Using PET-MAD-S 1.6 in UPET, we work through 13 crystals that contain zinc, one at a time, in search of an elastic constant C13 of 48.91 GPa within 2.00 GPa.

The table below collects the volume per atom of every candidate from earlier calculations.

```
candidate           volume per atom (Å³)
TiZnCu2S4 (I-42m)                   18.8
MgZn2Cd3S6 (P3m1)                   22.9
ZnRuP2 (R3m)                        18.7
ZnSnTeSe (P4/mmm)                   25.5
Zn4SeS3 (P3m1)                      20.4
Mg2Zn3CdTe6 (P3m1)                  31.3
Zn5TeSe2S2 (I-4m2)                  22.5
MgZnCd4S6 (P3m1)                    23.9
ZnCdHgSe3 (P3m1)                    27.0
SrZnSi3 (I4mm)                      19.0
Zn5TeS4 (R3m)                       21.2
Zn3Cd3Se2S4 (P3m1)                  23.4
ScZn2CuS4 (I-42m)                   20.2
```

For crystals that contain zinc, earlier results link a larger volume per atom to a mostly lower elastic constant C13, and the search relies on this link.

The search starts at Mg2Zn3CdTe6, whose elastic constant C13 is 24.43 GPa. Since the result is too low, the next candidate has a smaller volume per atom. We choose ZnSnTeSe (25.5 Å³) and obtain 22.82 GPa. For ZnSnTeSe, the result departs from the target despite the rule of thumb. The volume per atom alone does not determine the outcome. We continue with ScZn2CuS4, whose volume per atom is smaller at 20.2 Å³, because the last result is too low. This yields 66.48 GPa. The last two results, joined by a straight line, point to a volume per atom of about 22.3 Å³. Among the candidates left, Zn5TeSe2S2 with 22.5 Å³ is nearest, and its result is 50.00 GPa. With this value within the tolerance, the search has found its crystal after four runs.